The target is a band gap of 0.31 eV for Si (diamond), with a tolerance of 0.01 eV. We vary the shear strain between [001] and [110] and calculate each setting with LDA in FLEUR. Before these calculations, the structures were relaxed with a different method, r2SCAN. We can run the calculation at 0, +1.5, +3 and +4.5 %, and at no other setting.

The search begins at 0 %, with a result of 0.48 eV.

Because the first run already sat at the end of the range and came out too high, every remaining setting lies on one side of it. We therefore continued with +3 % and obtained 0.31 eV.

This meets the target of 0.31 eV within the tolerance, so no further runs are needed.